Task: among 12 crystals that contain yttrium, find one with an elastic constant C11 of 270.58 GPa, within 10.00 GPa. Method: PBEsol. Program: the unnamed code. One candidate per run.

For each candidate, earlier calculations provide the mean nearest-neighbour distance. These values are listed below.

| candidate | structure | mean nearest-neighbour distance (Å) |
|---|---|---|
| Ce2YO3 | P-3m1 | 2.3912 |
| LaYGa2O6 | P4/mmm | 2.0629 |
| LiYGe | P6_3mc | 2.6915 |
| Y4TaN5 | I4 | 2.2225 |
| YH2 | fluorite | 2.2312 |
| YGaIn2O6 | P-6m2 | 2.0781 |
| YSc2BN4 | I4/mmm | 1.8736 |
| YSc2AlN4 | I4/mmm | 2.1401 |
| YCuTe2 | I-42d | 2.6716 |
| YScO3 | R32 | 2.1406 |
| Li3Y | Fm-3m | 3.0904 |
| Y3AlO6 | R3 | 2.0310 |

Among crystals that contain yttrium, a larger mean nearest-neighbour distance mostly goes with a lower elastic constant C11, according to earlier results. We use this to choose the next candidate.

1. Run 1 is for YScO3. It gives 294.59 GPa.
2. Above the target. Next candidate: Y4TaN5, with a larger mean nearest-neighbour distance of 2.2225 Å. Result: 404.21 GPa.
3. Y4TaN5 moved the value away from the target, against the rule of thumb. The mean nearest-neighbour distance alone does not decide the result. The search continues. Since the value was too high, the next candidate had a larger mean nearest-neighbour distance. This was YCuTe2, with a mean nearest-neighbour distance of 2.6716 Å, and it gave 58.98 GPa.
4. A linear estimate places the target near a mean nearest-neighbour distance of 2.3963 Å. The next candidate is Ce2YO3 (2.3912 Å), the closest of those remaining, with a result of 277.32 GPa.

This is the crystal we were looking for. No further candidate is needed.